Calculations with r2SCAN in GPAW are run on one candidate at a time to find which of 12 crystals that contain tungsten has a density of states near the Fermi level of 0.23 states/eV per atom, within 0.02 states/eV per atom. The known mean atomic masses of the candidates are given in the table that follows.

```
candidate  structure  mean atomic mass (u)
VW3MoC4N          Cm                 76.05
NbWSi2Ge2       C2/m                 79.70
NbWAs2P2          Cm                 81.42
TaW             P3m1                182.39
RuWCN           P3m1                 77.73
NbW2       CdI2 type                153.53
TaW2CN2         P3m1                 98.11
TiTaW5Mo         R3m                155.50
NbWMo           P3m1                124.23
NbW3            Ama2                161.11
WAs           I4_1md                129.38
WMo             Cmme                139.90
```

Among crystals that contain tungsten, earlier results indicate that a higher mean atomic mass mostly goes with a higher density of states near the Fermi level, so the search was steered by the mean atomic mass of each candidate.

The search starts with WMo, whose density of states near the Fermi level comes out at 0.49 states/eV per atom. The result is too high. A crystal with a lower mean atomic mass is chosen next, namely NbWAs2P2, with 81.42 u, and the calculation gives 0.44 states/eV per atom. That result is too high, so the next candidate is a crystal with a lower mean atomic mass: VW3MoC4N, whose mean atomic mass is 76.05 u. It gives 0.15 states/eV per atom. To bring the value up, the search turns to NbWSi2Ge2, which has a higher mean atomic mass of 79.70 u. Its result is 0.24 states/eV per atom. With this the search ended, since this crystal meets the target of 0.23 states/eV per atom, after four runs in total.